### Which of the films with (100) faces reaches a chosen ionisation energy

Which of 11 films with (100) faces has an ionisation energy of 5.4 eV, within 0.1 eV? We calculate the ionisation energy with r2SCAN in the unnamed plane-wave code, one candidate at a time.

The following table gives, for every candidate, the mean nearest-neighbour distance known from earlier calculations.

<table>
<tr><th>candidate</th><th>crystal structure</th><th>film</th><th>mean nearest-neighbour distance (Å)</th></tr>
<tr><td>AlGa4As3P2(100)</td><td>I-4m2</td><td>7.9 Å</td><td>2.38</td></tr>
<tr><td>LiGeBO4(100)</td><td>I-4</td><td>11.3 Å</td><td>1.57</td></tr>
<tr><td>ZrTi3O8(100)</td><td>Cmmm</td><td>9.7 Å</td><td>1.90</td></tr>
<tr><td>Al5As2P3(100)</td><td>Imm2</td><td>7.9 Å</td><td>2.35</td></tr>
<tr><td>BiVO4(100)</td><td>I4_1/amd</td><td>3.7 Å</td><td>1.79</td></tr>
<tr><td>KAgSb2S4(100)</td><td>C2</td><td>13.6 Å</td><td>2.54</td></tr>
<tr><td>Sr5TeSe4(100)</td><td>I4/m</td><td>14.9 Å</td><td>3.07</td></tr>
<tr><td>SrZrTiPbO6(100)</td><td>I-4</td><td>8.6 Å</td><td>2.05</td></tr>
<tr><td>ZnAlNO(100)</td><td>Pca2_1</td><td>5.5 Å</td><td>1.78</td></tr>
<tr><td>Lu4S5O(100)</td><td>C2</td><td>9.8 Å</td><td>2.38</td></tr>
<tr><td>Ba2ZrO4(100)</td><td>I4/mmm</td><td>8.3 Å</td><td>2.22</td></tr>
</table>

The choice of the next candidate follows a trend seen in earlier results for films with (100) faces: a larger mean nearest-neighbour distance mostly comes with a lower ionisation energy.

We begin with Sr5TeSe4(100), which gives 4.6 eV. This result is too low, so we turn to a crystal with a smaller mean nearest-neighbour distance: KAgSb2S4(100), whose mean nearest-neighbour distance is 2.54 Å. It gives 5.0 eV. A linear estimate from the last two results places the target near a mean nearest-neighbour distance of 2.01 Å. We take SrZrTiPbO6(100), the closest of those left at 2.05 Å, and obtain 6.0 eV. Drawing a straight line through the two latest results, we expect the target at a mean nearest-neighbour distance of roughly 2.34 Å. Al5As2P3(100), with 2.35 Å, lies nearest among the rest. It yields 5.9 eV. Since the result exceeds the target, the next candidate has a larger mean nearest-neighbour distance. We take AlGa4As3P2(100) (2.38 Å) and find 5.4 eV. The result meets the target of 5.4 eV, so this crystal is the one sought.